Choice of strain along [001] under uniaxial stress for a target Fermi velocity of MnCo (CsCl type)

The Fermi velocity of MnCo (CsCl type) should reach 3.04 ×10⁵ m/s, within 0.01 ×10⁵ m/s. The strain along [001] under uniaxial stress needed for this is found by PBEsol calculations in VASP 6.6.1. Runs can be made at 0, +1.5, +3 and +4.5 % and at no other settings.

We start at 0 % and obtain 3.22 ×10⁵ m/s.

With the value of the first run too high at the extreme setting, the search can proceed in one direction only. It continues with +3 %, giving 3.11 ×10⁵ m/s.

By linear estimate from the last two runs, the target lies at about +4.9 %. The run at +4.5 %, the nearest setting available, gives 3.04 ×10⁵ m/s.

The result meets the target of 3.04 ×10⁵ m/s within tolerance, so the search stops here, after three runs.